Reaching a chosen volume per atom in TiAg (P4/nmm) by adjusting strain along [100] under uniaxial stress

For TiAg (P4/nmm), we search for the strain along [100] under uniaxial stress that yields a volume per atom of 16.51 Å³, allowing a deviation of 0.01 Å³. Each trial is a calculation with PBEsol in VASP. The calculations, however, can only be carried out at -1.5, -0.75, 0, +0.75 and +1.5 %, and at no other settings.

A first calculation at 0 % returns 16.57 Å³. The result up to this point is too high. It is known that stretching a crystal usually gives it more volume, so the setting has to be shifted accordingly, and with -1.5 % the calculation gives 16.47 Å³. Drawing a straight line through the two latest results, we expect the target near -0.90 %. We therefore run at -0.75 %, the closest setting available, and obtain 16.52 Å³. This lies within the tolerance of the target, so the search ends here.